**Searching crystals of four elements for a given transverse speed of sound**

Which of 11 crystals of four elements has a transverse speed of sound of 3.7 km/s, within 0.1 km/s? To answer this, the candidates are calculated one at a time with SevenNet-0 in SevenNet.

For each candidate, the known mean atomic mass is listed below.

```json
[
  {"candidate": "KSrNb2O6", "structure": "P4/mmm", "mean atomic mass (u)": 40.85},
  {"candidate": "GaInSn2O6", "structure": "R3", "mean atomic mass (u)": 51.80},
  {"candidate": "AlIn2Cu3O6", "structure": "C2/m", "mean atomic mass (u)": 45.27},
  {"candidate": "V2CrWN4", "structure": "P-3m1", "mean atomic mass (u)": 49.22},
  {"candidate": "AlGa2Ag3Se6", "structure": "C2", "mean atomic mass (u)": 80.32},
  {"candidate": "YSc3InN5", "structure": "R3m", "mean atomic mass (u)": 40.86},
  {"candidate": "Zr4HfC2O3", "structure": "R-3m", "mean atomic mass (u)": 61.54},
  {"candidate": "AlGa3InAs5", "structure": "Imm2", "mean atomic mass (u)": 72.56},
  {"candidate": "Ni4Pt3IrSi8", "structure": "Pm", "mean atomic mass (u)": 77.31},
  {"candidate": "LuScSi2O7", "structure": "C2/m", "mean atomic mass (u)": 35.28},
  {"candidate": "Li2TaPO6", "structure": "R-3", "mean atomic mass (u)": 32.18}
]
```

For crystals of four elements, a higher mean atomic mass mostly goes with a lower transverse speed of sound. The search uses this as a guide.

First, GaInSn2O6 is calculated. The result is 2.6 km/s.

This is too low. So the next candidate should have a lower mean atomic mass. It is LuScSi2O7, with a mean atomic mass of 35.28 u. It gives 3.7 km/s.

The value is close enough to 3.7 km/s. This crystal is therefore the answer.